The question is at which share of Cu replaced by Ag the lattice parameter c of CuSbS2 (Pnma) reaches 14.680 Å, within 0.060 Å. We answer it with HSE06 calculations in VASP. Any run has to use one of 0, 25, 50, 75 and 100 %. Settings in between are not available.

Run one, at 0 %: 14.558 Å. The first run used a setting at the end of the range. Its result was too low. Only settings on one side remain. The next run uses 50 %. It gives 15.138 Å. The runs at 0 % and 50 % enclose the target. A run at 25 %, between them, gives 14.854 Å. Between 0 % and 25 %, which are neighbours, the result passes through 14.680 Å. Still, neither run is within the tolerance. We report 0 % as the closest, at 14.558 Å. A straight line between the two points gives about 10 % for the target.